### Volume per atom among crystals of four elements

Here the candidates are 9 crystals of four elements, and the target is a volume per atom of 10.7 Å³ within 0.5 Å³. We compute it with r2SCAN in VASP for one crystal at a time. Below is the mean atomic mass of each candidate, known before the search starts.

| candidate | structure | mean atomic mass (u) |
|---|---|---|
| ZnCr4CoO8 | F-43m | 32.9 |
| MgZnCdSe3 | P3m1 | 73.2 |
| CoNi2Pd3Si3 | I-4m2 | 64.4 |
| CaFeBrO2 | C2/m | 41.6 |
| AlPd6BBi | P-6 | 98.4 |
| AuBiTeSe | R3m | 153.1 |
| Nb2Cd3Sb3P | R3m | 102.1 |
| Sr6BiSbN2 | Fm-3m | 88.4 |
| BaCaSn2O6 | Amm2 | 51.1 |

In earlier work on crystals of four elements, crystals with a higher mean atomic mass mostly had a larger volume per atom. We rely on this trend, within crystals of four elements, to pick the next candidate.

1. The first candidate is CaFeBrO2, and its volume per atom comes out as 17.3 Å³.
2. The value exceeds the target. Next is ZnCr4CoO8, with a lower mean atomic mass, namely 32.9 u. The calculation gives 10.4 Å³.

The search ends here, since this is the crystal we wanted.